# Searching crystals of space group Pm that contain silver for a target density of states near the Fermi level

We search 11 crystals of space group Pm that contain silver for a density of states near the Fermi level of 0.393 states/eV per atom, with a tolerance of 0.010 states/eV per atom. Candidates are calculated one by one using PBEsol in GPAW 26.7.0.

The following table gives the mean nearest-neighbour distance of the candidates, taken from earlier calculations.

\begin{tabular}{lr}
\hline
candidate & mean nearest-neighbour distance (Å) \\
\hline
GaAgTeSe & 2.660 \\
Ni2Cu3Ag & 2.491 \\
Ag5Au3 & 2.858 \\
Cu4AgPt & 2.551 \\
InAg7AuSn & 2.854 \\
Cu2Ag3AuSn2 & 2.766 \\
CuAg5Sn2 & 2.852 \\
Zn3Ag3GeSn & 2.713 \\
NiCu4Ag & 2.499 \\
Co2Cu3Ag & 2.507 \\
InAg7AuBi & 2.862 \\
\hline
\end{tabular}

Earlier results for crystals of space group Pm that contain silver suggest a rule. Those with a larger mean nearest-neighbour distance mostly show a lower density of states near the Fermi level, and this steers the choice.

The first candidate is Cu2Ag3AuSn2. Its density of states near the Fermi level comes out as 0.266 states/eV per atom. Since the value is below the target, the next choice is GaAgTeSe, whose mean nearest-neighbour distance is smaller at 2.660 Å. The result is 0.386 states/eV per atom. The result matches the target of 0.393 states/eV per atom, so this is the crystal sought. The search ends after two runs.